**A target density of states near the Fermi level among crystals of the CsCl type**

The runs below search 10 crystals of the CsCl type for one with a density of states near the Fermi level of 1.775 states/eV per atom, within 0.060 states/eV per atom. Candidates are taken in turn, and each is calculated with revTPSS in VASP 6.6.1. The crystal structures used here had already been relaxed with r2SCAN before these calculations were run.

For every candidate, the mean atomic mass is known in advance and is listed in the following table.

| candidate | mean atomic mass (u) |
|---|---|
| AlCo | 42.96 |
| MnCo | 56.94 |
| ZnCu | 64.46 |
| CoRu | 80.00 |
| TiCo | 53.40 |
| AlCu | 45.26 |
| SiSn | 73.40 |
| CuIr | 127.88 |
| InCu | 89.18 |
| PdRu | 103.75 |

Earlier results for crystals of the CsCl type show that those with a higher mean atomic mass mostly have a higher density of states near the Fermi level, and this guided the choice of candidates.

The search starts with AlCu, whose density of states near the Fermi level comes out at 0.320 states/eV per atom. The value falls short, so CuIr is calculated next, as its mean atomic mass of 127.88 u is higher. This gives 1.778 states/eV per atom. That result matches the target of 1.775 states/eV per atom, so this crystal is the one that was sought.